Which of these 12 crystals of space group P2/m has a minimum direct gap of 2.684 eV, within 0.100 eV? We calculate the minimum direct gap one candidate at a time, using PBE+D3(BJ) in Quantum ESPRESSO.

The search starts from the known mean atomic mass of each crystal, listed here.

```
candidate,mean atomic mass (u)
MgZnH4O4,15.8
MgCdCl4,46.4
Mg2Br3Cl,54.0
AuBiH4O4,47.4
SnPbI4,138.9
CdPbI4,137.9
GeSnS4,53.3
LiGaH4O4,14.5
BiSbTeSe2,123.3
GeSn3S8,57.1
MgZnI4,99.5
SnPb3I8,146.3
```

For crystals of space group P2/m, earlier results show a trend: those with a higher mean atomic mass mostly have a smaller minimum direct gap. The search uses this.

1. LiGaH4O4 is calculated first and gives 3.445 eV.
2. The result is above target. We move to a higher mean atomic mass and pick AuBiH4O4 (47.4 u). Result: 2.636 eV.

Result accepted: AuBiH4O4, with 2.636 eV. Total: two runs.